The search covers 11 crystals that contain ruthenium and seeks a density of states near the Fermi level of 0.86 states/eV per atom, within 0.04 states/eV per atom. Each step is one LDA calculation in FLEUR MaX-R8.1. Relaxation of the structures was done first, with PBEsol.

Known beforehand is the mean atomic mass of every candidate:

\begin{tabular}{lrr}
\hline
candidate & structure & mean atomic mass (u) \\
\hline
Ta2RuW & P4/mmm & 162 \\
ZrTiRuN3 & P3m1 & 47 \\
Zr2RuSi & P6\_3/mmc & 78 \\
RhRu7 & Amm2 & 101 \\
AgRu & NiAs type & 104 \\
Co2RuSi6 & I4/mmm & 43 \\
CdFe2Ru & Heusler & 81 \\
Ir2RuSi6 & I4/mmm & 73 \\
NiRuSi4 & R-3m & 45 \\
NbAlAgRu & I-4m2 & 82 \\
IrRu & P4/mmm & 147 \\
\hline
\end{tabular}

The choice uses a trend from earlier results for crystals that contain ruthenium: where the mean atomic mass is higher, the density of states near the Fermi level is mostly higher. The search starts with AgRu, which gives 1.46 states/eV per atom. The result is above the target. A lower mean atomic mass is needed, so Co2RuSi6 (43 u) comes next and gives 0.40 states/eV per atom. Drawing a straight line through the last two results gives a mean atomic mass of about 69 u. The closest remaining crystal is Ir2RuSi6, at 73 u, with 0.44 states/eV per atom. The result is below the target. A higher mean atomic mass is needed, so RhRu7 (101 u) comes next and gives 0.83 states/eV per atom. With this result the target 0.86 states/eV per atom is met, and this crystal is the answer.